Matching a required volume per atom within a set of crystals that contain aluminium

I ask which of 9 crystals that contain aluminium has a volume per atom of 18.022 Å³, within 0.500 Å³, and calculate the volume per atom one candidate at a time with r2SCAN in GPAW 26.7.0.

Each candidate's mean atomic mass is known in advance, as listed in the following table.

```
candidate    structure  mean atomic mass (u)
YScAl2N4          Pmmm                 30.48
AlTlO2           Fd-3m                 65.84
AlF3              R-3c                 20.99
MgAl2             Cmcm                 26.09
YAlNi            P-62m                 58.19
AlIn2SbAs2       I-4m2                 88.04
Zr10AlIn6Sn      P-31m                 97.05
LaYAl2O6           R32                 37.78
AlGa5N6           P31m                 38.30
```

I guide the selection by a trend seen in earlier results for crystals that contain aluminium: a higher mean atomic mass mostly comes with a larger volume per atom.

I begin with YScAl2N4 and find a volume per atom of 11.020 Å³.

With the result below the target, I move to YAlNi, whose mean atomic mass of 58.19 u is higher. The calculation gives 18.028 Å³.

I therefore take this crystal as the one I was looking for, since its result meets the target within the tolerance. In total I made two runs.